At which pressure does the mean nearest-neighbour distance of YVSe2O2 (P-4m2) reach 2.2337 Å, within 0.0010 Å? We answer this with PBE calculations in GPAW 26.7.0. Only the settings 0, 1.5, 3 and 6 GPa are available for runs.

The search begins at 0 GPa, with a result of 2.2392 Å. So far the result is too high. We know that pressure usually brings the atoms closer together. This points to 3 GPa as the next setting, which gives 2.2277 Å. A straight line through the last two points hits the target at about 1.4 GPa. At 1.5 GPa, the closest available, we obtain 2.2334 Å. The result lies within the tolerance, and the target of 2.2337 Å is met after three runs.